To find the biaxial strain in its plane that brings the minimum direct gap of Mo2Se3S (single layer) to 1.49 eV within 0.02 eV, a series of r2SCAN calculations was run in VASP. Calculations are, however, available only at -1.6, -0.8, 0, +0.8 and +1.6 %, so the answer must be drawn from these settings alone.

The first run, at -1.6 %, gives 1.73 eV. At the extreme setting tried first, the value came out too high. This leaves only the settings on one side of it, and of these 0 % is the next to be tried, yielding 1.57 eV. On a linear estimate, the target should be met at approximately +0.80 %. The closest setting on offer is +0.8 %, and there the result is 1.49 eV. The target of 1.49 eV is thereby met to within the tolerance, and the search stops here.

The runs described above are listed in the table below, in the order in which they were carried out.

```
strain (%)	minimum direct gap (eV)
-1.6	1.73
0	1.57
0.8	1.49
```